At which pressure does the band gap of InB5N6 (P-62m) reach 2.107 eV, within 0.030 eV? Answered by SCAN calculations in GPAW 26.7.0. Structures were relaxed beforehand with r2SCAN+D3(BJ). Choice of setting is restricted to 0, 2, 4 and 6 GPa.

Beginning at 0 GPa: 2.632 eV. Value too high at the extreme setting of the first run. That leaves settings on one side only. Next: 4 GPa, giving 2.191 eV.

The last step helped but fell short, so 6 GPa is next, giving 2.039 eV. The search ends with no setting in tolerance. The results for the neighbouring settings 4 GPa and 6 GPa bracket the target of 2.107 eV. 6 GPa comes closest, at 2.039 eV. Interpolating linearly between them gives about 5.1 GPa.